The following question is considered: at which strain along a shortest lattice vector under uniaxial stress is an ionisation energy of 4.746 eV obtained for WTe2 (single layer), within 0.005 eV? It is answered by calculations with PBE in GPAW 26.7.0. The settings open to calculation are restricted to -3, -1.5, 0, +1.5 and +3 %.

The search is begun at 0 %, where 4.699 eV is obtained.

This falls short of the target, but one run alone does not reveal how the value responds to the setting. A second run at -1.5 % gives 4.672 eV.

A straight line through the last two runs reaches the target at about +2.6 %. The nearest available setting is +3 %, which gives 4.747 eV.

This value lies within the tolerance of the target, so the search is concluded after three runs.